## Pressure required for a chosen lattice parameter a in TiFe (CsCl type)

We looked for the pressure that brings the lattice parameter a of TiFe (CsCl type) to 2.938 Å (tolerance 0.002 Å), calculating with PBE in GPAW 26.7.0. The settings open to us are limited to 0, 2, 4 and 8 GPa.

Starting at 0 GPa, we obtain 2.958 Å.
The current value is too high. As pressure usually shortens the lattice parameters, 2 GPa is the sensible next step, and it gives 2.948 Å.
Drawing a straight line through the last two results suggests about 4.0 GPa. The nearest setting we can use is 4 GPa, giving 2.938 Å.
That falls within the tolerance, which ends the search after three runs.